**Which biaxial strain in the (001) plane brings PbTiO3 (I4/m) to the wanted minimum direct gap?**

We calculate the minimum direct gap of PbTiO3 (I4/m) with PBEsol in VASP at several values of the biaxial strain in the (001) plane, and stop when it reaches 2.175 eV within 0.007 eV. At present the workflow accepts just the settings 0, +1, +2 and +3 %.

The first result is 2.270 eV, at +2 %. Since the value is too high and one point gives no direction, we make a second run at 0 %. It yields 2.175 eV. The value is close enough to 2.175 eV, so no further runs follow.